## Locating a prescribed effective electron mass within crystals of 5 elements

The task is to find a crystal with an effective electron mass of 0.25 mₑ, within 0.02 mₑ, among 12 crystals of 5 elements. Each candidate is calculated separately with LDA in CP2K 2026.2. The calculations start from structures relaxed with another method, PBEsol. Previous calculations supply the band gap for all candidates. They are listed below.

| candidate | structure | band gap (eV) |
|---|---|---|
| Rb2CdSeSO6 | R-3m | 3.171 |
| NaLaZn3CdP4 | Pm | 0.389 |
| Zn2AlGa2InO8 | Pm | 1.424 |
| LaYScBiO6 | Pm | 1.810 |
| NaLaTiSnO6 | P4mm | 1.828 |
| Y3Al2GaIn2N8 | Cm | 1.201 |
| Mg4Si2GeSnN8 | P1 | 2.920 |
| Al5In2Sb4AsP2 | Cm | 0.445 |
| Y2Sc4GaInN8 | Fmm2 | 0.585 |
| ScAlGa2In2N6 | Cm | 1.349 |
| LaScAl4Bi2O12 | P-42m | 2.327 |
| Zn8Cd2TeSeS8 | Pm | 0.446 |

The choice is guided by a trend seen in earlier results for crystals of 5 elements. In these, the effective electron mass is mostly larger where the band gap is larger. The search starts with Rb2CdSeSO6. The result is 0.64 mₑ. Too high a result points to a crystal with a smaller band gap. The choice is NaLaTiSnO6, with 1.828 eV. It yields 0.63 mₑ. The result exceeds the target. We therefore turn to Al5In2Sb4AsP2, whose band gap of 0.445 eV is smaller. Its value is 0.09 mₑ. A straight line through the last two results puts the target at a band gap of about 0.855 eV. Among the remaining candidates, Y2Sc4GaInN8 comes nearest with 0.585 eV, and it gives 0.26 mₑ. This meets the target of 0.25 mₑ within the tolerance. The crystal sought has been found after four runs.